Share of Mo replaced by Ta and the lattice parameter b of Mo4Se5S3 (single layer)

At which share of Mo replaced by Ta does the lattice parameter b of Mo4Se5S3 (single layer) reach 11.696 Å, within 0.030 Å? Calculations with PBEsol in GPAW answer this. The available settings are 0, 25, 50, 75 and 100 %. No others can be used.

The search begins at 50 %, with a result of 11.459 Å. This value is too low. With only one run, the direction is open. A second run at 100 % gives 11.685 Å. This matches the target within the tolerance, so the search ends after two runs.